Choosing the thickness of a film with (010) faces for a desired work function in Ni2SiGe (P2_1/m)

Using PBEsol as run in VASP, calculations are performed for Ni2SiGe (P2_1/m) at several values of the thickness of a film with (010) faces until its work function lies within 0.003 eV of 4.766 eV. It should be kept in mind that the runs are restricted to the settings 5.1, 6.7, 8.4 and 10.1 Å.

As a starting point, a run at 10.1 Å yields 4.774 eV. The search began at one of the two extreme settings, and the value obtained there was too high. This leaves only the settings on a single side as options, and 6.7 Å was run next. It gave 4.745 eV. The target is enclosed by the runs at 6.7 Å and 10.1 Å. A calculation at 8.4 Å, which lies between them, gives 4.767 eV. This is close enough to the target to end the search, which took three runs in total.